Using PET-OMAD-S in UPET 0.3.1, I looked for the share of Ta replaced by V that brings the heat capacity at 300 K of TaB2 (P6/mmm) to 16.33 J/(K·mol of atoms), to within 0.09 J/(K·mol of atoms). Keep in mind that we can run it at 0, 33.3, 66.7 and 100 %, and at no other setting.

At 66.7 %, the first calculation gave 15.77 J/(K·mol of atoms).

This is below the target, but a single run doesn't show which way to move. A second run at 0 % gave 17.01 J/(K·mol of atoms).

Drawing a straight line through the last two results puts the target at roughly 37 %. The closest setting I could use was 33.3 %, and it gave 16.36 J/(K·mol of atoms).

This result is close enough to 16.33 J/(K·mol of atoms), so no further runs are needed. The search took three runs in total.

The table below lists every run from the steps above, in the order they were done.

```
share replaced (%)  isobaric heat capacity at 300 K (J/(K·mol of atoms))
66.7                                                               15.77
0                                                                  17.01
33.3                                                               16.36
```